The task is to find the pressure at which the density of Bi (Pm-3m) reaches 10.362 g/cm³, within 0.030 g/cm³. Calculations with r2SCAN+rVV10 in VASP answer this. Calculations are available only at 0, 1, 2 and 3 GPa.

Run 1 is at 0 GPa and gives 10.196 g/cm³. A result that is too low calls for a change of setting. The change is chosen because pressure raises the density. 1 GPa is taken next. It yields 10.378 g/cm³. The target of 10.362 g/cm³ is reached within the tolerance. The search ends after two runs. Interpolation between the runs puts exactly 10.362 g/cm³ at about 0.91 GPa.